## The share of Na replaced by K that gives Na6MnCl8 (Fm-3m) a chosen maximum zone-centre vibration frequency

At what share of Na replaced by K does the maximum zone-centre vibration frequency of Na6MnCl8 (Fm-3m) come to 232.5 cm⁻¹, within a tolerance of 2.0 cm⁻¹? Calculations with PBEsol in the unnamed plane-wave code are used to find out. Calculations for this entry are available only at 33.3, 66.7, 83.3 and 100 %.

A first calculation at 100 % returns 200.8 cm⁻¹. The opening run sat at the end of the available range and fell short of the target. Only one direction is left to try, so 83.3 % follows, with a result of 202.4 cm⁻¹. The direction is right but the distance too short. At 33.3 %, further along, the value comes out at 232.3 cm⁻¹. With this the result falls inside the tolerance, so no further runs are needed.